Finding the strain along [100] under uniaxial stress that gives SiGeSn (Imm2) a chosen volume per atom

We ask at which strain along [100] under uniaxial stress the volume per atom of SiGeSn (Imm2) reaches 25.412 Å³, within 0.010 Å³, and answer with PET-OMAD-S calculations in UPET. The answer has to come from a fixed set of settings, because runs are possible only at 0, +1, +2 and +3 %.

We begin at 0 %, which gives 25.308 Å³. The value so far is too low. Since stretching a crystal usually gives it more volume, we move to +1 %, which gives 25.412 Å³. That value lies close enough to the target, 25.412 Å³, and we stop after two runs.